This search uses PBEsol in VASP to find out at which share of Sb replaced by As the lattice parameter a of GaIn4Sb5 (Imm2) comes to 4.44 Å, within 0.02 Å. For this, the options are 0, 40, 60, 80 and 100 %, with nothing outside that list.

We start at 60 %, which gives 4.38 Å. The value is too low so far. One run is not enough to tell which direction helps, so we try 40 % next, which gives 4.44 Å. Close enough to 4.44 Å, so no further runs are needed.